**Thickness of a film with (001) faces as a handle on the mean nearest-neighbour distance of TaSi2 (I4/mmm)**

I looked for the thickness of a film with (001) faces that brings the mean nearest-neighbour distance of TaSi2 (I4/mmm) to 2.618 Å, within 0.003 Å, using PET-OMAD-S in UPET 0.3.1. The calculations can only be done at 4.1, 8.2, 12.2 and 16.3 Å. Any answer has to come from that set.

I started at 8.2 Å and got 2.581 Å.
The value is below the target, but a single run doesn't show the direction. A second run at 4.1 Å gives 2.554 Å.
Since the step went the wrong way, I tried 16.3 Å on the other side instead, which gives 2.618 Å.
This one is inside the tolerance, which ends the search.

For reference, this table lists every run from above in the order they were done.

| thickness (Å) | mean nearest-neighbour distance (Å) |
|---|---|
| 8.2 | 2.581 |
| 4.1 | 2.554 |
| 16.3 | 2.618 |